Question: at which biaxial strain in the (0001) plane does the density of CuRh (WC type) reach 11.03 g/cm³, within 0.03 g/cm³? I answer it with PBEsol calculations in VASP. I can only run the calculations at -2, -1, 0, +1 and +2 %.

At +2 % the first run gives 10.62 g/cm³. The last result is too low, and stretching a crystal usually lowers its density. I therefore chose +1 % as the next setting. Result: 10.74 g/cm³. A straight line through the last two runs reaches the target at about -1.4 %. The nearest available setting is -1 %, which gives 11.02 g/cm³. This is close enough to 11.03 g/cm³, and the search ends.

For reference, here are all the runs, in the order I ran them.

| strain (%) | density (g/cm³) |
|---|---|
| 2 | 10.62 |
| 1 | 10.74 |
| -1 | 11.02 |